Picking out one of the crystals that contain boron with a given band gap

Among 10 crystals that contain boron, which one has a band gap of 4.255 eV, within 0.100 eV? We calculate the band gap one candidate at a time with WC in GPAW 26.7.0.

Earlier calculations provide the mean nearest-neighbour distance for all of the candidates, collected in this table:

| candidate | mean nearest-neighbour distance (Å) |
|---|---|
| Fe6SiGeB (P-6) | 2.25 |
| BP (zinc blende) | 1.96 |
| AlB3P4 (P-4m2) | 2.03 |
| TaB2 (P6/mmm) | 2.00 |
| ScBO3 (R-3c) | 1.53 |
| InCu2BSe4 (I-4) | 2.23 |
| ScBN2 (R3m) | 1.70 |
| GaBP2 (P-4m2) | 2.11 |
| BP (wurtzite) | 1.95 |
| TlCu2BSe4 (I-4) | 2.24 |

Earlier results for crystals that contain boron show that a larger mean nearest-neighbour distance mostly goes with a smaller band gap, and we use that to pick the next candidate. First up is BP (wurtzite), which gives 0.867 eV. Since that is too low, ScBO3, with a smaller mean nearest-neighbour distance of 1.53 Å, is next. Result: 4.247 eV. That matches the target of 4.255 eV, so this is the crystal the search was after.